### A target bulk modulus among crystals that contain boron

Which of 11 crystals that contain boron has a bulk modulus of 76.7 GPa, within 4.0 GPa? We calculate the bulk modulus for one candidate at a time with PET-MAD-S 1.6 in UPET. From earlier calculations, we have the following values of mean nearest-neighbour distance for the candidates.

| candidate | mean nearest-neighbour distance (Å) |
|---|---|
| AlIn3B2P6 (Cm) | 2.183 |
| InBN2 (P-4m2) | 1.778 |
| InBSb2 (P-4m2) | 2.468 |
| Ga4B2Sb3P3 (P1) | 2.216 |
| Ga2BSb2As (P3m1) | 2.355 |
| GaB5P6 (P31m) | 2.000 |
| In4B4As3P5 (Pmm2) | 2.205 |
| Al2B3As2P3 (Imm2) | 2.108 |
| GePbB12 (P4/mmm) | 1.869 |
| Sc2BN3 (I4/mmm) | 1.654 |
| In2BSb2As (Imm2) | 2.402 |

The choice is guided by earlier results for crystals that contain boron: those whose mean nearest-neighbour distance is larger mostly have a bulk modulus that is lower.

Our first calculation, for In4B4As3P5, yields 93.5 GPa. Since the result is above the target, the next candidate should have a larger mean nearest-neighbour distance. We pick Ga2BSb2As (2.355 Å), which gives 65.7 GPa. A linear estimate from the last two results points to a mean nearest-neighbour distance near 2.296 Å. The nearest remaining candidate is Ga4B2Sb3P3, at 2.216 Å, which yields 77.7 GPa. So this crystal is the one sought, found in three runs.